Finding the pressure that gives AlGaBN3 (P3m1) the wanted lattice parameter a

This search looks for the pressure at which the lattice parameter a of AlGaBN3 (P3m1) hits 2.9587 Å to within 0.0010 Å, using PET-MAD-S 1.6 as implemented in UPET. The setup allows runs at 0, 1.5, 3 and 4.5 GPa and at nothing in between.

The first run, at 0 GPa, gives 2.9695 Å. The value so far is too high. Since pressure usually shortens the lattice parameters, the next setting to try is 1.5 GPa, which gives 2.9623 Å. Right direction, too small a step. So we continue to 3 GPa and get 2.9552 Å. We stop here with no setting that works. The results for 1.5 GPa and 3 GPa lie on either side of 2.9587 Å, and these two settings are next to each other, so there is nothing in between to try. Neither is within the tolerance. The closest is 3 GPa, giving 2.9552 Å, and a straight line between the two results crosses the target at about 2.3 GPa.